For 9 crystals that contain indium, the minimum direct gap is computed one by one with PBEsol+D3 using SIESTA 5.4.2, until a value of 2.00 eV within 0.06 eV is found. Earlier calculations have given the mean nearest-neighbour distance for every candidate. These values are collected below.

| candidate | structure | mean nearest-neighbour distance (Å) |
|---|---|---|
| ZnIn2O4 | spinel | 2.0645 |
| In2HgTe4 | I-4 | 2.8054 |
| In2AsP | P-4m2 | 2.5723 |
| Al2InP3 | P3m1 | 2.3900 |
| AlIn2N3 | Cmc2_1 | 1.9805 |
| Ga3In2N5 | I-4m2 | 2.0016 |
| In2HgS4 | I-4 | 2.4924 |
| GaIn2P3 | I-4m2 | 2.4601 |
| AlGaIn2O6 | P-6m2 | 1.9663 |

For crystals that contain indium, a smaller minimum direct gap has mostly been found together with a larger mean nearest-neighbour distance in earlier results, and candidates are chosen on this basis.

A first calculation is made for In2HgS4, giving 1.10 eV. Too low a value calls for a smaller mean nearest-neighbour distance, and ZnIn2O4, with 2.0645 Å, is calculated next, yielding 1.28 eV. The value falls short of the target. Next, AlGaIn2O6 is chosen for its smaller mean nearest-neighbour distance (1.9663 Å), and 2.02 eV is obtained. The search is ended here, since this crystal is the one sought. It was found after three runs.